Which of 13 crystals that contain silicon has a formation energy of -0.94 eV/atom, within 0.10 eV/atom? To find out, I calculated the formation energy of the candidates one at a time with SevenNet-0 in SevenNet 0.13.0.

From earlier calculations, the mean nearest-neighbour distance of every candidate is already known. The values are as follows.

| candidate | structure | mean nearest-neighbour distance (Å) |
|---|---|---|
| LuRu2Si2 | I4/mmm | 2.527 |
| SiGeO4 | P2_1/c | 1.798 |
| HfNbIn2Si2 | P-3m1 | 2.804 |
| Ni6Si2B | P-62m | 2.230 |
| Ni4Pt2Si5Ge | Pm | 2.374 |
| Mg2SiSnO6 | R3 | 1.901 |
| Si5GeN8 | Pm | 1.749 |
| Li2HgSiTe4 | I-42m | 2.634 |
| TiNbSi2Ge2 | C2 | 2.618 |
| HfSi2GeO8 | Pm | 1.848 |
| Zr2Si3Ge | C2 | 2.649 |
| CoWSi4 | P4/mmm | 2.371 |
| Si4Ge2SnC3 | R3m | 2.082 |

To choose the next candidate, I relied on earlier results for crystals that contain silicon: those with a larger mean nearest-neighbour distance mostly show a higher formation energy.

The search began with Mg2SiSnO6, which gave -2.38 eV/atom. To bring the value up, the next crystal needed a larger mean nearest-neighbour distance. I took LuRu2Si2, with 2.527 Å, and the result was -0.91 eV/atom. This is the crystal sought. The search took two runs in total.